For NaMgSb (P4/nmm), the share of Na replaced by K is sought at which the lattice parameter a equals 4.7534 Å within a tolerance of 0.0090 Å. The lattice parameter a is calculated with PBEsol using VASP 6.6.1. Calculations are available only at 0, 25, 75 and 100 %.

At 0 %, the starting point, the calculation gives 4.6085 Å. A value that is too low at the very edge of the range leaves only one direction open. Accordingly, 75 % is tried next, with a result of 4.7366 Å. The result approached the target without reaching it, so the search continues in the same direction. At 100 % the value is 4.7806 Å. The results for 75 % and 100 %, two neighbouring settings, enclose the target of 4.7534 Å, and no setting between them is available. Neither result is within the tolerance. The closer one is 75 %, with 4.7366 Å, and a straight-line estimate reaches the target at about 85 %.

The table below summarises every run described above, in the sequence in which it was performed.

| share replaced (%) | a (Å) |
|---|---|
| 0 | 4.6085 |
| 75 | 4.7366 |
| 100 | 4.7806 |